# Search among crystals that contain arsenic for a target elastic constant C44

From a set of 11 crystals that contain arsenic, a crystal with an elastic constant C44 of 16 GPa, allowing a deviation of 1 GPa, is to be found. Each candidate is calculated individually in the chgnet package at the CHGNet 0.3.0 level.

The volume per atom of each candidate, known from earlier calculations, is listed below.

```
candidate           volume per atom (Å³)
Ga4As3N (P-43m)                     20.6
GaAlAs2 (P-4m2)                     23.7
Ga3As2N (P3m1)                      19.3
BaCd2As2 (P-3m1)                    28.9
InAs (zinc blende)                  29.6
InNi2AsO6 (R3)                      10.7
Ga3SbAs2 (P3m1)                     25.7
TlAs (zinc blende)                  31.6
Ga2BAs3 (P3m1)                      19.9
Sr3BiAs (Pm-3m)                     39.6
Ga4As3P (P-43m)                     22.9
```

For crystals that contain arsenic, it is known from earlier results that a larger volume per atom is mostly accompanied by a lower elastic constant C44. This trend is used to select the next candidate.

A first calculation is made for Sr3BiAs, yielding 4 GPa.

The last result falls short of the target. A candidate with a smaller volume per atom is therefore calculated: TlAs (31.6 Å³), which yields 5 GPa.

This result is below the target, so a crystal with a smaller volume per atom is taken next: GaAlAs2, whose volume per atom is 23.7 Å³. It gives 16 GPa.

The search ends here, since this crystal reaches the target of 16 GPa within the tolerance after three runs.